Which of these 10 crystals of space group Pmn2_1 has a minimum optical phonon frequency of 76.17 cm⁻¹, within 4.00 cm⁻¹? To find out, we calculate the minimum optical phonon frequency candidate by candidate, with PET-OMAD-S in UPET 0.3.1.

For reference, we list the volume per atom of each candidate. These values come from earlier calculations.

```
candidate  volume per atom (Å³)
VWC                       11.46
HfPtGe2                   17.53
VSbTe4                    26.89
TiNbN                     12.57
MgCdGe2O6                  9.84
GaAgHg2S4                 23.06
ScVB2                     10.62
InPd2As                   17.41
GePb2C                    24.10
Li3SbO4                   11.41
```

For crystals of space group Pmn2_1, earlier results suggest a simple trend: the volume per atom and the minimum optical phonon frequency tend to move in opposite directions, so a larger volume per atom mostly means a lower minimum optical phonon frequency. We let this trend guide the search.

We start the search with Li3SbO4 and obtain 94.92 cm⁻¹. This is too high, so we turn to a crystal with a larger volume per atom: TiNbN, whose volume per atom is 12.57 Å³. It gives 128.74 cm⁻¹. This result for TiNbN lies further from the target, which the rule of thumb did not predict. So the volume per atom is only part of the picture, and we carry on. We are above the target, and a crystal with a larger volume per atom comes next: HfPtGe2, at 17.53 Å³. Its result is 54.69 cm⁻¹. From a linear estimate based on the last two runs, the target should lie at a volume per atom near 16.09 Å³. The closest candidate left is InPd2As, with 17.41 Å³. Its result is 73.64 cm⁻¹. That matches the target of 76.17 cm⁻¹, so this is the crystal we wanted, and the search is complete after four runs.